## Selecting a crystal with a prescribed effective hole mass from crystals that contain cadmium

The task is to identify which of 13 crystals that contain cadmium reaches an effective hole mass of 0.321 mₑ within 0.020 mₑ. Calculations with PBE+D3(BJ) in SIESTA 5.4.2 treat one candidate at a time. Earlier calculations provide the band gap for all candidates. These values are collected below.

| candidate | band gap (eV) |
|---|---|
| MgZn6CdS8 (P-42m) | 2.23 |
| Mg4CdS5 (R3m) | 2.44 |
| Mg4CdSe5 (R3m) | 1.82 |
| MgCdTe2 (P3m1) | 1.48 |
| Na2Cd3Te4 (P-43m) | 1.10 |
| Cd4S3O (P-43m) | 0.51 |
| Cd7Se6S (Imm2) | 0.73 |
| MgZn2CdS4 (P3m1) | 1.82 |
| Zn2Cd2SeS3 (P3m1) | 0.89 |
| MgZn3Cd2O6 (C2) | 0.67 |
| Cs2CdClF3 (Immm) | 3.70 |
| CaZn6CdS8 (P-42m) | 2.13 |
| Cd6Te4SeS (C222) | 0.67 |

Among crystals that contain cadmium, a larger band gap mostly goes with a larger effective hole mass, according to earlier results. The search makes use of this.

1. For Mg4CdS5, the first candidate, the calculation gives 0.635 mₑ.
2. Too high a value calls for a smaller band gap, so Na2Cd3Te4 (1.10 eV) follows. It gives 0.280 mₑ.
3. A straight line through the last two results places the target at a band gap of about 1.25 eV. Of the remaining candidates, MgCdTe2 comes closest with 1.48 eV, and it gives 0.323 mₑ.

With this result the search for a crystal matching 0.321 mₑ is complete.